We searched for the biaxial strain in the (11-20) plane that brings the band gap of ScAlCu2O4 (P-6m2) to 2.02 eV within 0.02 eV, using PBEsol in VASP 6.6.1. Runs are available only at -1.5, 0, +1.5 and +3 %.

Starting at 0 %, we obtain 1.89 eV. The value is too low. With only one point, the direction is unclear, so we try +3 %, which gives 1.57 eV. A straight line through the last two runs reaches the target near -1.2 %. The nearest available setting, -1.5 %, gives 2.03 eV. That is within tolerance, so no further run is needed. The search took three runs.